Which share of Al replaced by In gives AlN (rock salt) the wanted lattice parameter a

The aim was to find the share of Al replaced by In at which the lattice parameter a of AlN (rock salt) reached 4.1122 Å, within 0.0400 Å. Calculations with r2SCAN+D3(BJ) in VASP were used. Runs were possible only at 0, 25, 50, 75 and 100 %.

The first run, at 50 %, gave 4.3989 Å. One run above the target left the direction open, so the next was made at 75 %. It gave 4.5329 Å. The value went the wrong way. The run at 0 %, on the other side, gave 4.0188 Å. The last two results, joined by a straight line, pointed to about 14 %. The nearest setting was 25 %, which gave 4.2348 Å. The search ended without a match. Neighbouring settings 0 % and 25 % bracketed 4.1122 Å, yet both missed the tolerance. 0 % came nearest with 4.0188 Å, and a straight line between the two results crossed the target near 11 %.